**On the biaxial strain in the (111) plane at which Si3N4 (I-43d) attains a set maximum zone-centre phonon frequency without LO shift**

The search concerns Si3N4 (I-43d): which biaxial strain in the (111) plane gives a maximum zone-centre phonon frequency without LO shift of 883.13 cm⁻¹, within 5.00 cm⁻¹? It is carried out with PBE in the unnamed plane-wave code. Runs are restricted to the settings -3, -1.5, 0, +1.5 and +3 %.

A first run at -3 % gives 974.67 cm⁻¹. An extreme setting was used first and produced a result above the target. Only one side of the range is left to search. -1.5 % gave 937.69 cm⁻¹.

Not far enough yet. Continuing in the same direction, the run at 0 % gives 905.74 cm⁻¹. A straight line through the two latest results meets the target at about +1.1 %. The setting +1.5 % is taken as nearest and gives 883.27 cm⁻¹. This is within the tolerance of the target, and the search ends.